# A target mean nearest-neighbour distance among crystals of space group I-4m2

Among 14 crystals of space group I-4m2, the aim is to find one with a mean nearest-neighbour distance of 1.9855 Å, within 0.0300 Å, calculating one candidate at a time with LDA in VASP. Each candidate's mean atomic mass is known in advance, as the following table shows.

| candidate | mean atomic mass (u) |
|---|---|
| Be4CdTe5 | 79 |
| Ge5Sn | 80 |
| In2CuAsS2 | 72 |
| Ga5As3P2 | 64 |
| HfGeO4 | 53 |
| Ga3As2P | 65 |
| CaMoS2Cl | 47 |
| CaMoSe2Cl | 66 |
| HfSiO4 | 45 |
| InSb | 118 |
| Al3Sb2As | 67 |
| CaMoTe2Cl | 85 |
| AlIn6P7 | 67 |
| YSc2AlN4 | 33 |

Earlier results for crystals of space group I-4m2 show that those with a higher mean atomic mass mostly have a larger mean nearest-neighbour distance. This guides the choice among the candidates. A first calculation for InSb yields 2.9848 Å. With the value too high, HfGeO4 follows, having a lower mean atomic mass of 53 u. It gives 1.9132 Å. Drawing a straight line through the last two results places the target near a mean atomic mass of 57 u. The closest remaining candidate is Ga5As3P2, with 64 u, which yields 2.3807 Å. After three runs, the search ends without a match. Going by the results so far and the rule that guided the search, the wanted crystal should have a mean atomic mass between 53 u and 64 u, yet none of the untried candidates falls in that range. The closest result was that of HfGeO4, with 1.9132 Å.